### The formation energy of crystals that contain barium and the search for a match

We look among 11 crystals that contain barium for a formation energy of -3.19 eV/atom, within 0.09 eV/atom. The formation energy is computed for a single candidate at a time, using PBEsol in the unnamed code.

For each candidate, the table shows its known mean atomic mass.

```
candidate	structure	mean atomic mass (u)
BaCaScTaO6	F-43m	49.9
Ba3TaNbO8	R3m	62.6
BaSr2Pt3Sb3	R32	140.3
Ba2VCrO6	P4/mmm	47.4
BaZn2P2	I4/mmm	66.0
BaCaTi2O6	I-42m	36.9
Ba2ZrTiO6	Pmm2	51.0
Ba3SrZr2Pb2O12	I4mm	64.4
BaVS3	P6_3/mmc	56.9
Ba2NbBiO6	P4/mmm	67.3
BaCaGaRuO6	F-43m	44.4
```

Earlier results for crystals that contain barium show a pattern. Those with a higher mean atomic mass mostly have a higher formation energy. This guides the choice of the next candidate.

First up is Ba3TaNbO8, with a formation energy of -2.99 eV/atom. Too high. BaVS3 has a lower mean atomic mass, namely 56.9 u, so it comes next. It gives -1.46 eV/atom. The result for BaVS3 moved away from the target, against the rule of thumb. So the mean atomic mass is not all that counts. The search goes on. To bring the value down, we need a lower mean atomic mass. BaCaGaRuO6 has 44.4 u and gives -2.03 eV/atom. To bring the value down, we need a lower mean atomic mass. BaCaTi2O6 has 36.9 u and gives -3.20 eV/atom. This is the crystal the search was looking for.